For 9 crystals that contain copper, the aim was to find one with an elastic constant C33 of 254.18 GPa, within 9.00 GPa. The elastic constant C33 was obtained one candidate at a time, with PBEsol in the unnamed code. From earlier calculations, the following values of formation energy are available for the candidates:

| candidate | structure | formation energy (eV/atom) |
|---|---|---|
| CoCuRhMo | I-4m2 | 0.06 |
| CuAu5Sn6 | P-3m1 | -0.20 |
| Cu2HgGeTe4 | I-42m | -0.08 |
| Nb3Co2Cu | P4/mmm | -0.03 |
| Al2CoCu | P4/mmm | -0.43 |
| CuRuMo2 | P4mm | 0.22 |
| CuIr | P-3m1 | 0.11 |
| InCuAuSb | P3m1 | -0.12 |
| Al4CuRh | I422 | -0.44 |

Among crystals that contain copper, earlier results indicate that the elastic constant C33 is mostly higher where the formation energy is higher. This served as a guide in the search.

For Cu2HgGeTe4, the first candidate, the elastic constant C33 came out as 69.24 GPa. Too low a result was obtained, and the next candidate, CuRuMo2, was picked for its higher formation energy of 0.22 eV/atom. Its result is 421.78 GPa. By a linear estimate through the last two results, the target lies at a formation energy of about 0.08 eV/atom. Among the remaining candidates, CoCuRhMo is closest, at 0.06 eV/atom, and gave 343.93 GPa. The result exceeded the target, and Nb3Co2Cu, whose formation energy was -0.03 eV/atom, was chosen for its lower formation energy. It gave 283.07 GPa. Based on the runs so far and the rule that guided them, a formation energy between -0.08 eV/atom and -0.03 eV/atom would be required. None of the remaining candidates lies in that interval, so the search has been ended. Nb3Co2Cu came closest, at 283.07 GPa.